Which of 11 crystals of four elements has a maximum zone-centre phonon frequency without LO shift of 297 cm⁻¹, within 20 cm⁻¹? The maximum zone-centre phonon frequency without LO shift is calculated for one candidate at a time with MACE-MPA-0 in MACE 0.3.16.

Each candidate's volume per atom is already available from earlier calculations, as shown here.

```
candidate  structure  volume per atom (Å³)
LiInAgPd       F-43m                  17.1
CaPbC2O6         R-3                  14.0
TiNb2GeC4       P3m1                  13.1
Al2GaBAs4       Pmm2                  21.1
BaBiAsO6        P312                  16.2
SrMgNb2O6     P4/mmm                  13.2
Sc2ZrPbO6      I-42m                  12.9
LaLu2YO6         R32                  14.4
TiAlCN           R3m                   9.6
ZrHfZn2O6     P4/mmm                  13.9
GaInAsP         P3m1                  25.2
```

Earlier results for crystals of four elements show that those with a larger volume per atom mostly have a lower maximum zone-centre phonon frequency without LO shift. This guides the choice.

We begin with ZrHfZn2O6. Its maximum zone-centre phonon frequency without LO shift comes out as 776 cm⁻¹. To bring the value down, the next choice has a larger volume per atom: Al2GaBAs4, with 21.1 Å³, giving 417 cm⁻¹. A straight line through the last two results puts the target at a volume per atom of about 23.5 Å³. Of the remaining candidates, GaInAsP comes nearest (25.2 Å³) and gives 299 cm⁻¹. This crystal is the one that was looked for, so the search ends after three runs.